To find the thickness of a film with (010) faces at which Ni2SiGe (P2_1/m) has a work function of 4.772 eV, within 0.004 eV, a series of PBEsol calculations was run in GPAW. Runs can be performed at 5.1, 6.7, 8.4 and 10.1 Å, and at no settings in between.

Starting from 5.1 Å, the first result is 4.619 eV.

The opening run sat at one end of the available settings, and the value it produced was too low. The remaining candidates all lie on one side, so 8.4 Å comes next. Its result is 4.772 eV.

This meets the target of 4.772 eV within the tolerance, so the search stops after two runs.